**Search among crystals of four elements for a crystal with the wanted effective hole mass**

Candidates come from a set of 9 crystals of four elements, and r2SCAN calculations in VASP 6.6.1 give the effective hole mass of each in turn until one reaches 0.58 mₑ, within 0.01 mₑ.

For each candidate, earlier calculations supply the band gap, shown in the table that follows.

| candidate | band gap (eV) |
|---|---|
| Rb2SnPbF6 (P4/mmm) | 2.35 |
| ZrMnIrGe (F-43m) | 0.79 |
| Al3GaSb2As2 (P3m1) | 0.36 |
| Al5InAs3P3 (Cm) | 1.79 |
| Rb2Mg2SbP (P4mm) | 1.55 |
| YAlGa2N4 (I-4m2) | 0.91 |
| Zn4CdSeS4 (Cm) | 2.11 |
| CaAlBiO (P6_3mc) | 1.22 |
| LaYAl2O6 (P-3m1) | 4.15 |

The search draws on earlier results for crystals of four elements, which show that a larger band gap mostly comes with a larger effective hole mass.

The first candidate is LaYAl2O6, with an effective hole mass of 1.77 mₑ. Since the value is too high, the next choice is Rb2Mg2SbP, with a smaller band gap of 1.55 eV. The calculation returns 0.58 mₑ. That identifies the crystal in question, which ends the search after two runs.